Which of 9 crystals of space group R3m has a minimum direct gap of 1.388 eV, within 0.050 eV? Candidates were calculated one at a time with LDA in VASP. For each candidate the mean nearest-neighbour distance was known from earlier calculations, as listed in the following table.

\begin{tabular}{lr}
\hline
candidate & mean nearest-neighbour distance (Å) \\
\hline
GaBSbAs & 2.24 \\
GaBP2 & 2.06 \\
MoAsF & 2.27 \\
GaAlAs2 & 2.44 \\
GaAlN2 & 1.89 \\
Zn3AlInO6 & 1.93 \\
InSbSe3 & 2.74 \\
GaAlP2 & 2.34 \\
GaAlSb2 & 2.63 \\
\hline
\end{tabular}

Earlier results for crystals of space group R3m showed that those with a larger mean nearest-neighbour distance mostly had a smaller minimum direct gap. This guided the choice of candidates.

1. For GaBSbAs, the first candidate, the minimum direct gap came out as 0.817 eV.
2. Since the value fell short of the target, GaBP2, with its smaller mean nearest-neighbour distance of 2.06 Å, was taken next, giving 1.311 eV.
3. By a straight line through the last two points, the target lay at a mean nearest-neighbour distance of about 2.03 Å. Among the remaining candidates Zn3AlInO6 was nearest (1.93 Å) and gave 1.417 eV.

This one fell within the tolerance and was taken as the result of the search for 1.388 eV.